A crystal with a chosen shear modulus, picked from crystals that contain oxygen

Target: a shear modulus of 36.21 GPa, within 3.00 GPa. Candidates: 14 crystals that contain oxygen. Each is calculated in turn with MACE-MPA-0 in MACE 0.3.16. Volume per atom for each candidate, from earlier calculations:

| candidate | volume per atom (Å³) |
|---|---|
| MgZn4O5 (Imm2) | 12.4 |
| NaLaZrTiO6 (P2/m) | 12.9 |
| SiSn6O8 (F-43m) | 19.0 |
| GaInCu2O4 (C2/m) | 12.9 |
| MgO (zinc blende) | 12.2 |
| Sn2SeO3 (R-3m) | 17.6 |
| MgHfAl2O6 (P-3m1) | 10.7 |
| La2NiSiO6 (P4/mmm) | 11.4 |
| Al5BO (C2) | 17.6 |
| Ba2CaTa3O9 (P4/mmm) | 13.7 |
| Y2GaInO6 (P-6m2) | 13.7 |
| ZnIn4CdO8 (F-43m) | 13.9 |
| ScPbO3 (cubic perovskite) | 14.2 |
| CaLaBi2O6 (Fm-3m) | 16.9 |

For crystals that contain oxygen, earlier results indicate that the shear modulus is mostly lower where the volume per atom is larger. The search uses this to decide which candidate to try.

Run 1 is GaInCu2O4. Its shear modulus comes out as 44.05 GPa. This is too high. The next candidate is Ba2CaTa3O9, whose volume per atom is larger, at 13.7 Å³. It gives 63.98 GPa. For Ba2CaTa3O9, the value moved the wrong way. The volume per atom is not the only factor. The search goes on. Since the value exceeds the target, the next candidate is CaLaBi2O6, whose volume per atom is larger at 16.9 Å³. Its result is 34.12 GPa. This is the crystal searched for. The search ends.